### The Young's modulus of BeSe (zinc blende) as a function of pressure

We determine the pressure at which the Young's modulus of BeSe (zinc blende) reaches 143.7 GPa, within 1.0 GPa, using PET-OMAD-S calculations in UPET 0.3.1. Calculations are available only at 0, 4, 8 and 12 GPa.

The first run, at 0 GPa, gives 125.5 GPa. At the extreme setting the first result was too low, which leaves settings on one side only. The next run, at 4 GPa, gave 136.1 GPa. Drawing a straight line through the last two results gives about 6.9 GPa for the target. At 8 GPa, the nearest setting available, the result is 144.3 GPa. This value falls within the tolerance, and no further runs are needed.